Which of 13 crystals of space group C2/m that contain nickel has a shear modulus of 98.1 GPa, within 3.0 GPa? We calculate the shear modulus for one candidate at a time, using PET-OMat-S in UPET.

Before we begin, it helps to see what is known. Earlier calculations give the following volumes per atom for the candidates.

| candidate | volume per atom (Å³) |
|---|---|
| Fe3Ni5Pt2 | 11.7 |
| Ni5S8 | 15.3 |
| Ni3Pd2 | 12.7 |
| FeNi7 | 10.9 |
| Ni3Sn2Sb2 | 18.5 |
| Ni7Pd | 11.4 |
| CoNi2B3 | 7.9 |
| In2NiAg | 20.4 |
| Ni5Te8 | 21.5 |
| Ni5Se8 | 17.6 |
| CaZrNi4Ge4 | 15.7 |
| CoNi2 | 10.8 |
| Co2Ni4Pt3 | 12.6 |

In earlier results for crystals of space group C2/m that contain nickel, crystals with a larger volume per atom mostly show a lower shear modulus. The choice of candidate follows this trend.

The search opens with CoNi2B3, whose shear modulus turns out to be 116.0 GPa. Too high. To bring the value down, we move to a larger volume per atom. The next candidate is CoNi2 with 10.8 Å³, and it gives 96.5 GPa. We are now within the tolerance, so this is the crystal the search was meant to find.